We search 10 crystals that contain antimony for a density of 4.1 g/cm³ within 0.1 g/cm³, calculating each candidate separately with BLYP+D3 in SIESTA.

Each candidate comes with a known mean atomic mass, listed below.

| candidate | structure | mean atomic mass (u) |
|---|---|---|
| Al2GaSb2As | I-4m2 | 73.7 |
| Al2GaSb2P | Cm | 66.4 |
| Ga4Sb3As | Cm | 89.9 |
| Al3Sb2As | P3m1 | 66.6 |
| MgGeSb2 | Pna2_1 | 85.1 |
| GaAlSb2 | P3m1 | 85.1 |
| NaLaMg4Sb4 | P2/m | 74.6 |
| Al2InSb3 | P3m1 | 89.0 |
| AlIn3Sb4 | Cm | 107.3 |
| GaInSb2 | P3m1 | 107.0 |

This trend holds for crystals that contain antimony in earlier results: as the mean atomic mass gets higher, the density mostly gets higher. It guides which candidate comes next.

First, we calculate Ga4Sb3As and obtain 5.1 g/cm³.

The result exceeds the target. We pick Al2GaSb2P, with a lower mean atomic mass of 66.4 u, and obtain 4.0 g/cm³.

That matches the target of 4.1 g/cm³ within the tolerance, and the search ends after two runs.